We have 11 crystals of space group Pnma and want one with a formation energy of -2.87 eV/atom, within 0.08 eV/atom. The formation energy is calculated for one candidate at a time, with PBE+U using VASP. For each candidate we already know the mean atomic mass, as the following table shows.

| candidate | mean atomic mass (u) |
|---|---|
| CoNiCuO4 | 35 |
| EuY2Se4 | 92 |
| Tl2NiO4 | 76 |
| GdPd2Ge | 111 |
| EuZn3Cu2 | 79 |
| EuPdSb | 127 |
| SrEuAu2 | 158 |
| CaCoSiO4 | 27 |
| EuTm2O4 | 79 |
| KVMnO4 | 30 |
| NaMnAsO4 | 31 |

For crystals of space group Pnma, a higher mean atomic mass has mostly gone together with a higher formation energy in earlier results. We use this to decide which candidate to try.

The search starts with NaMnAsO4, which gives -2.03 eV/atom.

Too high. CaCoSiO4, with a lower mean atomic mass of 27 u, comes next. It yields -2.85 eV/atom.

This crystal therefore meets the target, and the search stops after two runs.